### Adjustment of thickness of a film with (10-10) faces to reach a prescribed mean nearest-neighbour distance for Ta2C (CdI2 type)

The thickness of a film with (10-10) faces at which the mean nearest-neighbour distance of Ta2C (CdI2 type) reaches 2.170 Å within 0.001 Å is sought. It is determined by PET-OMat-S calculations with UPET. Runs are restricted to 8, 10.7, 13.4 and 16.1 Å, and no other settings can be used.

Starting at 13.4 Å, the result is 2.165 Å. This is too low, and the direction is not yet known, so a second run is made at 8 Å. It gives 2.149 Å. This moved away from the target, so the next run is made at 16.1 Å on the other side, yielding 2.170 Å. This is within the tolerance, and the search ends.